Finding the strain along [100] under uniaxial stress that gives HfCd2Cu4SnS8 (Amm2) the wanted minimum direct gap

The goal is a minimum direct gap of 0.397 eV for HfCd2Cu4SnS8 (Amm2), with a tolerance of 0.005 eV, and the setting we vary is the strain along [100] under uniaxial stress. Each run is a PBEsol calculation in GPAW 26.7.0. The set of possible runs is limited to -1.6, -0.8, 0, +0.8 and +1.6 %.

We start at 0 % and get 0.387 eV. That's too low, but one run doesn't tell us which way to go, so we try +0.8 % next. It gives 0.361 eV. That step went the wrong way, so we go to the other side, to -0.8 %. It gives 0.411 eV. The search stops with no setting found. The two neighbours -0.8 % and 0 % bracket the target, 0.397 eV, but both results are outside the tolerance. We report 0 % as the closest, at 0.387 eV, and note that a straight line between the two results reaches the target at about -0.33 %.